## Setting the minimum direct gap of Mo2TeSe2S (P3m1) by adjusting the biaxial strain in the (0001) plane

The minimum direct gap of Mo2TeSe2S (P3m1) depends on the biaxial strain in the (0001) plane, and the task is to find the setting at which it equals 0.71 eV within 0.01 eV. All calculations use LDA in Quantum ESPRESSO. Structural relaxation had been carried out with rev-vdW-DF2 before the properties were calculated. Only the settings 0, +0.5, +1 and +1.5 % are available for the runs.

As a starting point, a run at 0 % yields 0.74 eV. With the first run at an extreme setting and its value too high, all remaining choices lay on one side. Of these, +1 % was taken next. Its result was 0.63 eV. Drawing a straight line through the last two runs places the target near +0.27 %. The closest setting that can be used is +0.5 %, and there the result is 0.69 eV. The closest result is that of +0.5 %, with 0.69 eV. It belongs to one of the two neighbouring settings 0 % and +0.5 %, whose results enclose the target of 0.71 eV without either falling within the tolerance. A straight line between them reaches the target at about +0.30 %.